Finding a target Debye temperature among crystals with the Heusler structure

Among 15 crystals with the Heusler structure, we look for one whose Debye temperature is 530.39 K, to within 10.00 K. Each candidate is calculated separately with PBE, using CP2K 2026.2. The following table gives the mean nearest-neighbour distance for each candidate, as obtained in earlier calculations.

| candidate | mean nearest-neighbour distance (Å) |
|---|---|
| LiAlAg2 | 2.7485 |
| NbAlRu2 | 2.6771 |
| Hf2NiRu | 2.7856 |
| FeCo2Si | 2.4390 |
| Ti2PtMo | 2.7227 |
| LuYCu2 | 2.9837 |
| Al2CoCu | 2.5261 |
| FeRu2Sn | 2.7142 |
| NbWMo2 | 2.7728 |
| NbAlFe2 | 2.5647 |
| LiIn2Ir | 2.8394 |
| Ti2NbPt | 2.7574 |
| LiIn2Ru | 2.8386 |
| LiIn2Rh | 2.8388 |
| AlOs2Mo | 2.6574 |

For crystals with the Heusler structure, earlier results suggest a simple trend: the mean nearest-neighbour distance and the Debye temperature tend to move in opposite directions, so a larger mean nearest-neighbour distance mostly means a lower Debye temperature. We let this trend guide the search.

The first candidate is Hf2NiRu, and its Debye temperature comes out as 259.04 K.

Since the value is too low, the next candidate should have a smaller mean nearest-neighbour distance. We take Al2CoCu, with 2.5261 Å, which gives 471.96 K.

From a linear estimate based on the last two runs, the target should lie at a mean nearest-neighbour distance near 2.4549 Å. The closest candidate left is FeCo2Si, with 2.4390 Å. Its result is 534.54 K.

Since this falls within the tolerance, this crystal is the answer, found after three runs.